## Locating the thickness of a film with (110) faces that yields a desired band gap for GaP (zinc blende)

This section locates the thickness of a film with (110) faces at which the calculated band gap of GaP (zinc blende) equals 1.82 eV, within 0.04 eV. All runs use PBEsol in GPAW 26.7.0. The accessible settings are restricted to 3.9, 7.8, 11.7 and 15.6 Å.

We start at 7.8 Å and obtain 1.16 eV.

With the result below the target and only one point available, a run at 15.6 Å tests the direction. It returns 1.04 eV.

That step was in the wrong direction. A run on the opposite side, at 3.9 Å, yields 1.80 eV.

The search is complete after three runs, since this value matches the target within the tolerance.

The complete sequence of runs is given in the table below.

```json
[
  {"thickness (Å)": 7.8, "band gap (eV)": 1.16},
  {"thickness (Å)": 15.6, "band gap (eV)": 1.04},
  {"thickness (Å)": 3.9, "band gap (eV)": 1.80}
]
```